We look among 13 crystals that contain cadmium for one with a band gap of 1.272 eV, within 0.100 eV. The band gap is calculated for one candidate at a time, with r2SCAN in VASP. Before these calculations, all structures had been relaxed with PBE. The known mean atomic masses of the candidates are as follows.

```
candidate	mean atomic mass (u)
CdSb (Pbca)	117.09
ZnCdSe2 (P-4m2)	83.93
KCdF3 (cubic perovskite)	41.70
MgZnCd6Se5S3 (Cm)	78.45
HfAl2CdO6 (P-3m1)	44.09
SrCd2Sb2 (P-3m1)	111.19
MgZn2CdTeS3 (Pmm2)	61.41
Cd2PbSeS2 (P3m1)	95.85
CdNiS2 (R3m)	58.81
CdSnTeSe (P4/mmm)	109.42
MgZn6CdS8 (P-42m)	49.09
ZnCdO2 (P-6m2)	52.45
Cd3HgSeS3 (Pm)	89.12
```

Earlier results for crystals that contain cadmium show that a higher mean atomic mass mostly goes with a smaller band gap. This guides the choice.

First, MgZn6CdS8: the band gap is 2.484 eV.

Since the value is too high, we try MgZnCd6Se5S3. Its mean atomic mass of 78.45 u is higher. The result is 1.318 eV.

This is the crystal sought. In total, two runs were made.